The target was a lattice parameter c of 19.10 Å for MoAsBr (R3m), within 0.02 Å, reached by varying the pressure. The calculations used LDA in VASP 6.6.1. Runs were possible only at 0, 0.5, 1 and 2 GPa.

The search started at 0 GPa, which gave 19.16 Å.

The last value came out too high. As pressure usually shortens the lattice parameters, the appropriate side was clear, and 0.5 GPa produced 19.06 Å. Results for the neighbouring settings 0 GPa and 0.5 GPa fell on either side of 19.10 Å, both outside the tolerance, so no setting was found. Interpolating linearly gave about 0.30 GPa. The closest run was 0.5 GPa, with 19.06 Å.